## Matching a target Young's modulus within crystals of space group P4/mmm

To find a Young's modulus of 151.3 GPa within 8.0 GPa among 12 crystals of space group P4/mmm, candidates are calculated one at a time with SevenNet-l3i5 in SevenNet 0.13.0.

The mean nearest-neighbour distance of each candidate, known from earlier calculations, is listed below.

```
candidate   mean nearest-neighbour distance (Å)
Nd2Ti2SeO5                                 2.19
Sr6GaBiO2                                  2.80
TaVC2                                      2.18
Sc2V2CuIr                                  2.71
Ta2MnFe                                    2.62
LaFeSO2                                    2.24
FePd6Pt                                    2.73
Al4Co15                                    2.47
BaAl4Si3                                   2.68
Ni5SiAs                                    2.41
TaAlPb2O6                                  2.11
Mn2ZnPt                                    2.67
```

For crystals of space group P4/mmm, earlier results indicate that the Young's modulus is mostly lower where the mean nearest-neighbour distance is larger. This guides the choice.

The first candidate, Sc2V2CuIr, gives 81.5 GPa. Too low. The next candidate has a smaller mean nearest-neighbour distance: Al4Co15, at 2.47 Å, gives 138.9 GPa. The straight line through the last two results reaches the target near a mean nearest-neighbour distance of 2.42 Å. The nearest candidate left is Ni5SiAs (2.41 Å), with 154.0 GPa. The search therefore ends here, with this crystal as the one sought.